Which share of Cs replaced by K gives CsCl (CsCl type) an electronic permittivity of 2.909? The tolerance is 0.020. Runs with LDA in Quantum ESPRESSO settle this. Runs are available only at the following settings: 0, 25, 50, 75 and 100 %.

Starting at 100 % gives a value of 2.840. The first setting tried was the outermost one available. The value it produced was too low. Only one direction is left open. The next run uses 50 % and returns 2.996.

By a linear estimate, the target lies near 78 %. The next run uses 75 %, which is nearest. It gives 2.918. This value counts as a match for the target of 2.909. The search ends here.